### Matching a desired bulk modulus within crystals that contain gallium

Which of 15 crystals that contain gallium has a bulk modulus of 26 GPa, within 5 GPa? To answer this, the bulk modulus is calculated candidate by candidate at the PBEsol level using VASP.

For each candidate, the mean nearest-neighbour distance is already available from earlier calculations and is reported below.

```
candidate,structure,mean nearest-neighbour distance (Å)
Al2GaSb2P,P3m1,2.510
Ga4SbAs2P,Cm,2.424
YGaIn2O6,P-6m2,2.079
Al3Ga2Sb4As,R3m,2.595
AlGa2P2N,P3m1,2.157
Ga2In2SbAsP2,Pm,2.454
Li3Ga,Fm-3m,2.721
ZrGaNi2,Heusler,2.612
AlGaIn2Sb4,I-4,2.698
GaBP2,P3m1,2.074
AlGa3Se6,R3,2.522
Ga2InP3,I-4m2,2.394
Al3GaO6,R3,1.873
MgGaHC,P4/mmm,2.188
Al2Ga2SbAs3,Pmm2,2.482
```

In the case of crystals that contain gallium, earlier work shows that a larger mean nearest-neighbour distance is largely associated with a lower bulk modulus, and the search is steered accordingly.

1. The initial calculation, for Al2Ga2SbAs3, returns a bulk modulus of 65 GPa.
2. Since the result lies above the target, the next candidate should have a larger mean nearest-neighbour distance. The choice is AlGaIn2Sb4 (2.698 Å), giving 48 GPa.
3. The result is above the target, so Li3Ga, with a larger mean nearest-neighbour distance of 2.721 Å, is calculated next and gives 29 GPa.

This crystal thus satisfies the target, and the search ends after three runs in total.